It was to be determined which of 14 crystals of space group R-3m has a mean nearest-neighbour distance of 2.1471 Å within 0.0400 Å. Candidates were calculated one after the other using VASP at the PBE level.

The table below gives the previously known mean atomic mass of each candidate.

| candidate | mean atomic mass (u) |
|---|---|
| Y2Al3Fe | 52.4 |
| Zr3TiN4 | 47.2 |
| KRhO2 | 43.5 |
| AlCu2Pt | 87.3 |
| Al3GaH12 | 10.2 |
| CaGe2 | 61.8 |
| Zr2Ti3N5 | 39.6 |
| Ru3Mo2 | 99.0 |
| CuCrO2 | 36.9 |
| MgMnO2 | 27.8 |
| Al2Cu5Pt | 70.8 |
| La2GaAgAu4 | 155.4 |
| Al2PCl | 30.1 |
| La2Al3Fe | 69.1 |

For crystals of space group R-3m, it was found earlier that the mean nearest-neighbour distance is mostly larger where the mean atomic mass is higher. This trend is used in selecting candidates.

1. The search was started with CaGe2. Its mean nearest-neighbour distance was found to be 2.7292 Å.
2. A result above the target was obtained, so MgMnO2 was selected, having a lower mean atomic mass of 27.8 u. The calculation gave 2.1632 Å.

This crystal is therefore the one that was sought, and the search is ended.